Using the unnamed code with LDA, we change the biaxial strain in the (001) plane for SiSn3C4 (P-43m) until its strain normal to the plane lies within 0.1 % of 1.4 %. Runs can be done only at -1.6, -0.8, +0.8 and +1.6 %.

At +1.6 %, the first result is -1.5 %. So far the result is too low, and a crystal that is stretched in a plane usually gets thinner across it. The search therefore moves to +0.8 % and obtains -0.7 %.

A straight line through the last two results points to roughly -1.30 %. We take -1.6 %, the nearest setting available, and get 1.4 %. The result is close enough to 1.4 %, and the search ends here.